### A target density for CsSnIBrCl (P4/mmm): search over the strain along [100] under uniaxial stress

The task is set for CsSnIBrCl (P4/mmm). At which strain along [100] under uniaxial stress does its density come to 4.12 g/cm³, within 0.01 g/cm³? Calculations with PET-OMAD-S in UPET are used to answer this. The runs are limited to -2.4, -1.2, 0, +1.2 and +2.4 %.

The first run is made at 0 %. It gives 4.20 g/cm³. +1.2 % is chosen next. The reason is that the current value is too high and stretching a crystal usually lowers its density. The run at +1.2 % gives 4.16 g/cm³. A straight line through the last two results points to about +2.4 %. The closest available setting, +2.4 %, gives 4.12 g/cm³. This lies within the tolerance of the target. The search is finished after three runs.